Among 9 films with (010) faces that contain tantalum, the aim was a work function of 4.65 eV to within 0.03 eV. Each candidate was calculated in turn with PBEsol in GPAW 26.7.0. Earlier calculations had given the mean nearest-neighbour distance for every candidate, as listed below.

| candidate | crystal structure | film | mean nearest-neighbour distance (Å) |
|---|---|---|---|
| TiTaMo2(010) | – | 9 Å, Ta at the surface | 2.6440 |
| TaNbB2(010) | Amm2 | 9.8 Å | 2.0816 |
| TaWSi4(010) | Cmmm | 16.0 Å | 2.5812 |
| TaNb(010) | Cmmm | 18.6 Å | 2.7939 |
| Ta3Nb2V(010) | – | 14 Å, V at the surface | 2.7125 |
| TaWSi(010) | – | 9 Å, Ta at the surface | 2.5346 |
| TaW3Si8(010) | Cmmm | 3.9 Å | 2.5005 |
| TaMo(010) | Cmmm | 13.8 Å | 2.7181 |
| TaAl2Pt(010) | Pmc2_1 | 5.7 Å | 2.6022 |

We relied on a trend seen earlier for films with (010) faces that contain tantalum, where those with a larger mean nearest-neighbour distance mostly also had a larger work function. First, TaWSi(010) was calculated and gave 4.11 eV. The result was below the target, so TaMo(010) came next, at a larger mean nearest-neighbour distance of 2.7181 Å. It gave 4.74 eV. Following a straight line through the last two points to a mean nearest-neighbour distance of about 2.6919 Å, we chose Ta3Nb2V(010) (2.7125 Å). The result was 4.55 eV. The search ended without a match. Going by the results so far and the rule that guided the search, the wanted crystal should have had a mean nearest-neighbour distance between 2.7125 Å and 2.7181 Å, but none of the untried candidates fell in that range. The closest result was that of TaMo(010), at 4.74 eV.